Which of 9 crystals that contain antimony has a minimum optical phonon frequency of 69.28 cm⁻¹, within 1.00 cm⁻¹? Candidates are calculated one after another with RPBE+D3 in VASP.

Earlier calculations give the volume per atom of each candidate, as listed below.

```
candidate        volume per atom (Å³)
InB3Sb4 (P-43m)                 22.40
AlSb (wurtzite)                 29.79
Al4SbAs3 (P3m1)                 24.75
InAlSb2 (P-4m2)                 32.64
In2SbAs (P-4m2)                 32.58
BiSbTe2Se (R3m)                 32.26
Ga2SbAs (P-4m2)                 26.46
B2SbAs (P-4m2)                  16.07
Al2SbAs (P-4m2)                 26.35
```

Within crystals that contain antimony, earlier results link a larger volume per atom to a lower minimum optical phonon frequency in most cases, which guides the choice of candidates. Ga2SbAs comes first. Its minimum optical phonon frequency is 58.42 cm⁻¹. The value is below the target. A candidate with a smaller volume per atom, Al4SbAs3 at 24.75 Å³, gives 45.70 cm⁻¹. Al4SbAs3 does not follow the rule of thumb: its result lies further from the target. The volume per atom is only part of the picture. With the result too low, InB3Sb4 is chosen for its smaller volume per atom of 22.40 Å³. It returns 68.72 cm⁻¹. With this result, the crystal sought has been found, and the search stops after three runs.